Among 11 crystals that contain magnesium, which one has a Debye temperature of 319.5 K, within 10.0 K? We calculate the Debye temperature one candidate at a time with HSE06 in the unnamed plane-wave code.

Here is the volume per atom for each candidate, taken from earlier calculations:

| candidate | volume per atom (Å³) |
|---|---|
| MgCdTe2 (P-4m2) | 34.5 |
| Lu3MgO (Pm-3m) | 21.1 |
| Y3Mg2Al (P-3m1) | 25.9 |
| MgCu2SiSe2S2 (Fmm2) | 20.5 |
| MgSe (rock salt) | 20.4 |
| MgO (wurtzite) | 11.8 |
| Y3Mg2Zn (P-3m1) | 26.1 |
| MgTe (R3m) | 33.8 |
| MgMnF6 (Fm-3m) | 13.5 |
| Mg2Cd3Te5 (I-4m2) | 34.7 |
| MgZnSi2Sb2As2 (C2) | 25.6 |

So, going by earlier results for crystals that contain magnesium, a larger volume per atom mostly means a lower Debye temperature, and that is how the candidate is chosen. First up is MgZnSi2Sb2As2, which gives 304.9 K. The value is too low. The next choice is therefore MgCu2SiSe2S2, which has a smaller volume per atom of 20.5 Å³, and its result is 319.7 K. So this is the crystal we were looking for.